Searching films that contain arsenic for a target electron affinity

This section identifies which of 13 films that contain arsenic has an electron affinity of 3.385 eV, within 0.090 eV. We calculated candidates one by one with WC in SIESTA. Structural relaxation had been done with PBEsol before these calculations.

We list below the band gap of each candidate. The values come from earlier calculations.

```
candidate          crystal structure                   film  band gap (eV)
In2AsN(110)                        –  9 Å, N at the surface           0.21
GaIn4As5(11-20)                  R3m                  8.5 Å           1.02
BaCdAsF(100)                  P4/nmm                  8.8 Å           1.17
In3SbAsP(010)                     Cm                  6.5 Å           0.36
Tl3AsSe3(11-20)                  R3m                  4.9 Å           1.73
AlGaSbAs(11-20)                 P3m1                  8.4 Å           1.21
Al4GaAs2P3(11-20)                R3m                  3.9 Å           2.00
MgSiAs2(110)                   I-42d                 12.6 Å           0.97
BaCa2As2(100)                 Cmc2_1                  4.6 Å           1.18
Ga3Sb2As(100)                   Imm2                  4.2 Å           1.20
AlIn2As3(010)                   Imm2                  6.3 Å           0.43
AlGa4AsP4(11-20)                 R3m                  7.8 Å           1.13
GaIn2SbAs2(11-20)               P3m1                  4.3 Å           1.47
```

We guided the choice by a trend seen in earlier results for films that contain arsenic. Those with a larger band gap mostly show a smaller electron affinity.

In3SbAsP(010) was calculated first. It gives 4.452 eV. The value is too high. The next candidate, GaIn4As5(11-20), has a larger band gap of 1.02 eV and gives 3.896 eV. A straight line through the last two results puts the target at a band gap of about 1.63 eV. Of the remaining candidates, Tl3AsSe3(11-20) comes nearest (1.73 eV). It gives 2.692 eV. The linear estimate for the band gap is 1.32 eV. Among those left, AlGaSbAs(11-20) is closest, at 1.21 eV. Its value is 3.757 eV. A straight line through the last two results points to a band gap near 1.39 eV. The nearest candidate left is GaIn2SbAs2(11-20) (1.47 eV), and it gives 3.571 eV. The search ends here with no result. The band gap sought lies between 1.47 eV and 1.73 eV, as follows from the computed values and the search rule. None of the uncomputed candidates falls in this window. The closest result remains that of GaIn2SbAs2(11-20), at 3.571 eV, against a target of 3.385 eV.